# Finding the biaxial strain in its plane at which HfSn2Se5S (single layer) reaches a given electron affinity

We want to find the biaxial strain in its plane that brings the electron affinity of HfSn2Se5S (single layer) to 5.54 eV, with a tolerance of 0.01 eV, using PBEsol calculations in VASP 6.6.1. We are restricted to the settings -1.5, -0.75, 0, +0.75 and +1.5 %, and no other runs can be performed.

At 0 %, the starting point, the result is 5.57 eV. This is too high, and a single run does not tell us which way to go, so we make a second run at -0.75 %. It gives 5.53 eV. Since this is close enough to the target of 5.54 eV, no further runs are needed. An interpolation between the runs places the exact value of 5.54 eV at about -0.563 %.